Finding a prescribed density within crystals with the rock-salt structure that contain nitrogen

Which of 9 crystals with the rock-salt structure that contain nitrogen has a density of 7.1 g/cm³, to within 0.4 g/cm³? To answer this, the density is calculated for one candidate at a time, with revTPSS in VASP. The table below gives the mean atomic mass of each candidate, which is known in advance.

| candidate | mean atomic mass (u) |
|---|---|
| ScN | 29.5 |
| AlN | 20.5 |
| TiN | 30.9 |
| NbN | 53.5 |
| HfN | 96.2 |
| YN | 51.5 |
| ZrN | 52.6 |
| GaN | 41.9 |
| TaN | 97.5 |

Among crystals with the rock-salt structure that contain nitrogen, a higher mean atomic mass has mostly gone together with a higher density in earlier results, and this is used to choose among the candidates. The first candidate is AlN, whose density comes out as 4.1 g/cm³. As the result lies below the target, the next choice is TiN, with a higher mean atomic mass of 30.9 u. It gives 5.4 g/cm³. The last two results, taken on a straight line, point to a mean atomic mass of about 44.5 u. We therefore take GaN, whose mean atomic mass of 41.9 u is nearest, and obtain 7.3 g/cm³. Since this agrees with 7.1 g/cm³, the crystal sought has been found, after three runs.